Which of 12 crystals that contain magnesium has an effective electron mass of 0.22 mₑ, to within 0.02 mₑ? The effective electron mass is calculated for one candidate at a time, with PBE in Quantum ESPRESSO.

The table below lists the band gap of every candidate, taken from earlier calculations.

| candidate | band gap (eV) |
|---|---|
| KMgAs (P4/nmm) | 1.123 |
| KMgF3 (cubic perovskite) | 6.966 |
| Ba2MgF6 (P-3m1) | 5.158 |
| MgCO3 (R-3c) | 5.011 |
| Mg2PI (P3m1) | 1.999 |
| Mg3TeSeS (Imm2) | 1.882 |
| MgCdSn2O6 (Cm) | 1.259 |
| MgZn6O7 (Imm2) | 0.912 |
| MgZnSi2O6 (Cm) | 3.182 |
| CaMg2Sb2 (P-3m1) | 0.813 |
| MgZn3Cd2O6 (C222) | 0.550 |
| MgZn2TeS2 (Imm2) | 1.052 |

To guide the choice, we rely on earlier results for crystals that contain magnesium: where the band gap is larger, the effective electron mass is mostly larger as well. First, MgCO3 is calculated, giving an effective electron mass of 1.18 mₑ. The value lies above the target, and the next choice is therefore MgZn3Cd2O6, with a smaller band gap of 0.550 eV. Its result is 0.13 mₑ. A linear estimate from the last two results suggests a band gap of about 0.932 eV. Among those left, MgZn6O7 is nearest, with 0.912 eV. Its result is 0.17 mₑ. Too low. A larger band gap should help, so MgCdSn2O6 is next, with a band gap of 1.259 eV. It gives 0.23 mₑ. This is the crystal we were looking for, so the search stops here.